This search looks for the biaxial strain in the (010) plane that gives Cs2Pb2I3Br3 (Cmmm) a band gap of 1.378 eV, within 0.010 eV. Each run is a calculation with PBEsol in FLEUR MaX-R8.1. Runs were possible at a fixed set of values, namely -0.75, 0, +0.75 and +1.5 %.

The first run, at 0 %, gives 1.302 eV. The value is too low. One run cannot tell us the direction, so we try +0.75 % next. The result is 1.381 eV. The value falls within the tolerance. With two runs, the search is complete.